Search over biaxial strain in the (10-10) plane for a target mean nearest-neighbour distance in InSb (wurtzite)

For InSb (wurtzite), we vary the biaxial strain in the (10-10) plane until the mean nearest-neighbour distance matches 2.8856 Å within 0.0010 Å. All runs use PBE in CP2K 2026.2. The available settings are limited to -1, 0, +1 and +2 %.

We start at 0 % and obtain 2.8788 Å. So far the result is too low. From physics, stretching a crystal usually moves its atoms apart. This points to +2 %, and the run gives 2.8862 Å. The search therefore ends after two runs, since the result falls within the tolerance. An interpolation between the runs places exactly 2.8856 Å at about +1.84 %.